## Finding the share of Cd replaced by Hg that gives ZnCd3S4 (Amm2) a target lattice parameter a

For ZnCd3S4 (Amm2), the goal is a lattice parameter a of 4.050 Å within 0.001 Å, and PBEsol calculations in VASP 6.6.1 are used to find the share of Cd replaced by Hg that achieves it. Runs were possible at 0, 33.3, 66.7 and 100 % and at no other settings, which limits the question to these points.

Starting at 66.7 %, the calculation returns 4.047 Å.

That value falls short of the target, but one run alone does not tell which way to move, so we add a run at 0 %, which gives 4.027 Å.

The direction was wrong, so the next run is placed on the other side, at 100 %, and gives 4.051 Å.

This meets the target of 4.050 Å within the tolerance, and the search stops.

Interpolated between the calculated settings, the point giving exactly 4.050 Å lies at about 91.7 %.